## Selection of crystals that contain palladium by maximum zone-centre phonon frequency without LO shift

Which of 11 crystals that contain palladium has a maximum zone-centre phonon frequency without LO shift of 120.02 cm⁻¹, to within 10.00 cm⁻¹? To answer this, the maximum zone-centre phonon frequency without LO shift is calculated for individual candidates in turn, using MACE-MPA-0 in MACE. For all candidates, the mean atomic mass is available in advance, as given in the following table.

```
candidate,mean atomic mass (u)
SrPd4O8 (R-3m),49.33
FeNi9PdPt (P4mm),73.80
GaInCu2Pd2 (P-6m2),87.41
Co3Pd2MoSi3 (Amm2),63.32
InCd2Pd (F-43m),111.52
NiPd (P-3m1),82.56
Co3PdGe4 (C2/m),71.72
Mn2Ni4PdPt (Pmmm),80.77
Pd4SiGe3 (Pm),83.96
GaCo6PdN2 (P4/mmm),55.78
SrFePdGe2 (I-4m2),79.03
```

Earlier results for crystals that contain palladium show that those with a higher mean atomic mass mostly have a lower maximum zone-centre phonon frequency without LO shift. This guides the choice of the next candidate.

The first candidate is FeNi9PdPt, whose maximum zone-centre phonon frequency without LO shift comes out as 250.20 cm⁻¹.

Since the result exceeds the target, the next candidate should have a higher mean atomic mass. This is GaInCu2Pd2 (87.41 u), which gives 235.41 cm⁻¹.

With the result too high, a candidate with a higher mean atomic mass is selected, namely InCd2Pd at 111.52 u. It yields 123.10 cm⁻¹.

This is the crystal that was sought, and the search ends.